Finding the biaxial strain in the (001) plane that gives Nb2O5 (Pbam) a chosen band gap

The aim is a band gap of 2.524 eV for Nb2O5 (Pbam), within 0.006 eV, and the setting to vary is the biaxial strain in the (001) plane. Each run is a PBE calculation in VASP. The runs I have available cover -1.5, -0.75, 0, +0.75 and +1.5 % and nothing in between.

Starting at 0 %, I find 2.470 eV. So far the result is too low, but one point alone does not show the direction. At +1.5 % I obtain 2.385 eV. A straight line through the last two runs reaches the target at about −0.95 %. The nearest setting available is −0.75 %, which gives 2.505 eV. That moved in the right direction, though not far enough. The next run is at −1.5 %, further on, and gives 2.535 eV. Between −1.5 % and −0.75 % there is no further setting to try, and the target 2.524 eV lies between their results. Neither result is within the tolerance. I take −1.5 % as the closest, giving 2.535 eV, and estimate by a straight line that −1.22 % would hit the target.